We look for the biaxial strain in the (001) plane that brings the minimum direct gap of Si2GeN4 (P2_1/m) to 5.33 eV, to within 0.01 eV, with GLLB-SC calculations run in GPAW 26.7.0. Structures were relaxed beforehand with PBE. Runs can be done only at -0.8, 0, +0.8 and +1.6 %.

The first run, at 0 %, gives 5.41 eV. The value is too high, and with only one run the direction is open, so a second run is made at −0.8 %. Result: 5.48 eV. A straight line through the last two runs reaches the target near +0.91 %. The nearest available setting is +0.8 %, which gives 5.33 eV. That meets the target 5.33 eV within the tolerance. Search complete after three runs.

The following table gives every run described above, listed in the order of execution.

| strain (%) | minimum direct gap (eV) |
|---|---|
| 0 | 5.41 |
| −0.8 | 5.48 |
| 0.8 | 5.33 |